This search covers 10 crystals of two elements. The target volume per atom is 14.00 Å³, with a tolerance of 0.60 Å³. One candidate at a time is calculated with SOGGA, using GPAW 26.7.0.

Before the search, the mean atomic mass is known for all candidates. Here are the values.

\begin{tabular}{lrr}
\hline
candidate & structure & mean atomic mass (u) \\
\hline
SnSe2 & CdI2 type & 92 \\
MoTe2 & P6\_3/mmc & 117 \\
CdS & wurtzite & 72 \\
MoSe2 & P6\_3/mmc & 85 \\
MgB2 & P6/mmm & 15 \\
GaN & P6\_3mc & 42 \\
HfTe2 & CdI2 type & 145 \\
SiO2 & I-42d & 20 \\
TaS2 & CdI2 type & 82 \\
MoP & WC type & 63 \\
\hline
\end{tabular}

Earlier results for crystals of two elements show a pattern. Those with a higher mean atomic mass mostly have a larger volume per atom. This guides our choice among them.

1. The first candidate is MoSe2. Its volume per atom comes out at 20.02 Å³.
2. The result is too high. The search moves to a lower mean atomic mass. The next candidate is GaN, at 42 u. It yields 11.10 Å³.
3. A linear estimate from the last two results points to a mean atomic mass of about 56 u. The closest remaining candidate is MoP, with 63 u. Its result is 14.14 Å³.

The value meets the target of 14.00 Å³. The search ends with this crystal.